At what biaxial strain in the (001) plane does the in-plane stress of ZnCd2S3 (I-4m2) reach 1.277 GPa, to within 0.200 GPa? In this example we answer that question with AM05 calculations in SIESTA 5.4.2. You cannot pick any setting you like, though. A run can be carried out at -3, -1.5, +1.5 and +3 % only.

A first run at -3 % returns -1.995 GPa.

So far the value is too low. Since more stretching needs more tensile stress, the next setting to try is +1.5 %, which gives 0.887 GPa.

Since the last step did not go far enough, we carry on in the same direction to +3 % and obtain 1.688 GPa.

No setting meets the tolerance. The target of 1.277 GPa falls between the results for +1.5 % and +3 %, which are next to each other in the list of settings. Of these, +1.5 % comes closest, giving 0.887 GPa. Drawing a straight line between the two results suggests the target would be reached at roughly +2.2 %.